At which biaxial strain in the (0001) plane does Ca2N (R-3m) attain a minimum optical phonon frequency of 175.1 cm⁻¹, to within 0.5 cm⁻¹? This was determined from PBEsol calculations performed with the unnamed plane-wave code. Calculations are available only at the following settings: -1.5, -0.75, 0, +0.75 and +1.5 %.

The search started at 0 % with a result of 170.8 cm⁻¹.

The result is too low. Because one run does not reveal the trend, a further calculation at −0.75 % was carried out, giving 173.0 cm⁻¹.

A linear estimate from the last two results places the target near −1.47 %. At the closest available setting, −1.5 %, we obtain 175.3 cm⁻¹.

The result is within the tolerance, so no further runs were required.